## Crystals that contain strontium and their band gaps: finding a match

The question is which of 14 crystals that contain strontium has a band gap of 1.77 eV, within 0.10 eV. We calculate the band gap with PBEsol in FLEUR, one candidate at a time. Just so it's clear, the relaxation of the structures was done earlier, with r2SCAN. What we already know for every candidate is the mean atomic mass, listed here.

```
candidate   structure  mean atomic mass (u)
Sr2NbWO6         P4/m                 54.80
SrPb3            R-3m                177.30
Sr2TiSnO6        I4/m                 43.78
SrAlGeH          P3m1                 47.06
SrHfO3         P4/mbm                 62.82
SrCuAgGe2       I-4m2                 80.86
SrPb2       CdI2 type                167.34
Sr2Ca2As2O     I4/mmm                 60.18
SrMg2As2        P-3m1                 57.21
SrO         NiAs type                 51.81
SrZrO3         I4/mcm                 45.37
BaSrTi2O6      P4/mmm                 41.67
SrZrPI            R3m                 84.18
SrTiO3         I4/mcm                 36.70
```

We can lean on what is known for crystals that contain strontium. There, those with a higher mean atomic mass have mostly shown a smaller band gap, and this guides the choice. We start with SrZrPI, and its band gap comes out at 0.00 eV. We're under the target, so the next candidate should have a lower mean atomic mass. SrTiO3 has 36.70 u, and it comes out at 1.86 eV. That is within the tolerance, so this crystal is the one we were looking for, found after two runs.